For Au (fcc), the shear strain ε_xy is sought that brings the shortest interatomic distance to 2.814 Å, within 0.003 Å, using LDA calculations in the unnamed plane-wave code. No setting other than 0, +0.29, +0.57, +0.86, +1.14, +1.43, +1.71 and +2 % can be run.

At 0 %, the first run yields 2.862 Å.
An extreme setting was tried first and returned a value above the target. The search continues on the one side left, with +0.86 %, which gives 2.838 Å.
By a linear estimate the target lies at about +1.72 %. The run at +1.71 %, the nearest setting, gives 2.813 Å.
The target is reached at +1.71 % with 2.813 Å, after three runs in total.